The task was to find the biaxial strain in the (0001) plane that brought the mean nearest-neighbour distance of PtSe2 (CdI2 type) to 2.5201 Å, within 0.0008 Å. Calculations were done with PBE+D3(BJ) in VASP 6.6.1. The search was limited to the settings for which runs were possible, namely -2.25, -1.5, -0.75 and 0 %.

At 0 %, the first result was 2.5260 Å. The result so far was too high. It is known that stretching a crystal usually moves its atoms apart, so -1.5 % was chosen next and gave 2.5145 Å. From a straight line through the last two points, the target lay at about -0.77 %. The run at -0.75 %, the nearest setting, gave 2.5200 Å. This met the target of 2.5201 Å within the tolerance after three runs in total.